# Selecting from crystals that contain gallium by their effective hole masses

The search concerns 15 crystals that contain gallium, and the goal is an effective hole mass of 0.427 mₑ, within 0.020 mₑ. With r2SCAN in VASP 6.6.1, the candidates are calculated one at a time. Values of the minimum direct gap, known from earlier calculations, are available for all candidates and are gathered below.

\begin{tabular}{lrr}
\hline
candidate & structure & minimum direct gap (eV) \\
\hline
GaAlP2 & Pmn2\_1 & 1.9 \\
GaAs & wurtzite & 0.9 \\
Al3GaOs2 & C2 & 1.1 \\
GaInS2 & I222 & 0.3 \\
Ga2CuAuS4 & I-4 & 0.8 \\
GaInTeSe & Ima2 & 0.8 \\
AlGa3Sb4 & Cm & 0.4 \\
YGa2N3 & C2/c & 2.1 \\
Sc4GaIn3N8 & Pm & 1.7 \\
Al2Ga3BN6 & P3m1 & 3.3 \\
ScGaIn2N4 & Pm & 1.3 \\
Ga4CdSb4S & R3m & 0.4 \\
YAlGa2N4 & I-4m2 & 1.0 \\
Al3GaB2N6 & P3m1 & 4.1 \\
AlGa3Sb4 & P3m1 & 0.4 \\
\hline
\end{tabular}

Within crystals that contain gallium, earlier results show the effective hole mass mostly rising as the minimum direct gap does, so that a larger minimum direct gap points to a larger effective hole mass. This guides the selection.

1. The first candidate is YAlGa2N4, whose effective hole mass comes out at 0.378 mₑ.
2. The result lies below the target. The next candidate therefore has a larger minimum direct gap, namely ScGaIn2N4 at 1.3 eV, and gives 0.443 mₑ.

The crystal sought is therefore this one, found within the tolerance of the target after two runs.